To find the biaxial strain in the (100) plane that gives Zr2TeN (Pmm2) an in-plane stress of -3.93 GPa (within 0.80 GPa), I ran GPAW with PBE at several settings. The calculations can only be done at -3, -1.5, +1.5 and +3 %, so those are the values to pick from.

At +1.5 %, the result was 3.79 GPa. The value so far is too high. We know that more stretching needs more tensile stress. So I tried -3 % next. It gives -9.32 GPa. A straight line through the two latest results hits the target near -1.1 %. The nearest setting is -1.5 %, and there the result was -4.39 GPa. This lies within the tolerance of the target. The search took three runs.